### Which value of the biaxial strain in the (0001) plane brings SiC (R3m) to the wanted strain normal to the plane

To see where the strain normal to the plane of SiC (R3m) comes to 0.162 % within 0.030 %, I varied the biaxial strain in the (0001) plane and calculated each case with PET-OMat-S in UPET 0.3.1. I can't choose the setting freely. The runs can be done at -1.5, -0.75, +0.75 and +1.5 % and at no other values.

I began with +0.75 %, which gave -0.133 %. The last result was too low, and since a crystal that is stretched in a plane usually gets thinner across it, -0.75 % was the sensible next setting. That run gave 0.148 %. That does it: -0.75 %, with a value of 0.148 %, found in two runs.